### Setting the pressure to obtain a given Fermi velocity for Pt (fcc)

The aim is to find the pressure that brings the Fermi velocity of Pt (fcc) to 4.18 ×10⁵ m/s within 0.01 ×10⁵ m/s. We calculate this with rSCAN in GPAW. We compute this quantity only at 0, 5, 10 and 15 GPa.

We start at 5 GPa and obtain 4.29 ×10⁵ m/s. This lies above the target, and one point cannot show how the value changes, so a second run follows at 15 GPa. It gives 4.49 ×10⁵ m/s.

A linear estimate from the last two runs puts the target near -0.5 GPa, so we run at 0 GPa, the closest available setting, and obtain 4.19 ×10⁵ m/s. This run satisfies the tolerance and completes the search.

The complete set of runs, in the order we ran them, is as follows.

```json
[
  {"pressure (GPa)": 5, "mean Fermi velocity (×10⁵ m/s)": 4.29},
  {"pressure (GPa)": 15, "mean Fermi velocity (×10⁵ m/s)": 4.49},
  {"pressure (GPa)": 0, "mean Fermi velocity (×10⁵ m/s)": 4.19}
]
```